# Finding the biaxial strain in the (010) plane at which Zr3HfO8 (Pmm2) reaches a target minimum direct gap

Target: a minimum direct gap of 4.148 eV for Zr3HfO8 (Pmm2), with a tolerance of 0.004 eV. We vary the biaxial strain in the (010) plane and calculate each case with PBE in the unnamed plane-wave code. Any run has to use one of 0, +1, +2 and +3 %. Settings in between are not available.

We start at +2 % and get 4.172 eV. That is too high. One run does not tell us which way to go, so we try 0 % next and get 4.229 eV. A linear estimate through the last two runs points to about +2.8 %. We run the nearest setting, +3 %, and obtain 4.149 eV. This is close enough to 4.148 eV, within the tolerance. The search ends after three runs.